Tuning the volume per atom of ZrTiH4 (C2/m) by biaxial strain in the (001) plane

This search looks for the biaxial strain in the (001) plane at which ZrTiH4 (C2/m) has a volume per atom of 8.227 Å³, within 0.009 Å³. Each run uses PBE in VASP 6.6.1. Runs are available only at -3, -2, -1 and 0 %.

The first run, at 0 %, gives 8.253 Å³. So far the result is too high. Because stretching a crystal usually gives it more volume, the search moved to -2 %. That run gave 8.184 Å³. A straight line through the last two runs reaches the target at about -0.8 %. The nearest available setting is -1 %. It gives 8.208 Å³. No available setting reaches 8.227 Å³ within the tolerance. The bracketing neighbours are -1 % and 0 %. The closest result is 8.208 Å³, from -1 %. A straight line through both results crosses the target at roughly -0.6 %.